Which of the films that contain silicon has the required work function

This search goes through 9 films that contain silicon one at a time, calculating the work function with PBE in VASP, until one reaches 3.115 eV within 0.050 eV. Earlier calculations give the mean nearest-neighbour distance of each candidate:

```
candidate      crystal structure                     film  mean nearest-neighbour distance (Å)
Ti2SiGe(010)                C2/m                    5.5 Å                                2.640
TiSiGe(001)                 C2/c                    4.4 Å                                2.529
YTiSi(100)                P4/nmm                   10.1 Å                                2.739
TiSi2(010)                     –  10 Å, Si at the surface                                2.523
PdWSi(010)                  Pnma                    5.5 Å                                2.431
CaLi2Si(110)              P4/mmm                    7.5 Å                                2.755
PdSi(010)                   Pnma                    8.7 Å                                2.410
W2Si2GeC(010)                  –    8 Å, C at the surface                                2.304
NiPtSiGe(100)             Pmn2_1                    3.5 Å                                2.388
```

For films that contain silicon, earlier results show that a larger mean nearest-neighbour distance mostly goes with a smaller work function. The choice of candidate follows this. The first candidate is NiPtSiGe(100), with a work function of 4.792 eV. The result is above the target, so we moved to YTiSi(100), whose mean nearest-neighbour distance is larger at 2.739 Å. It gives 3.525 eV. Too high. A larger mean nearest-neighbour distance should help, so CaLi2Si(110) (2.755 Å) comes next, giving 3.105 eV. So this is the one, and the search is complete after three runs.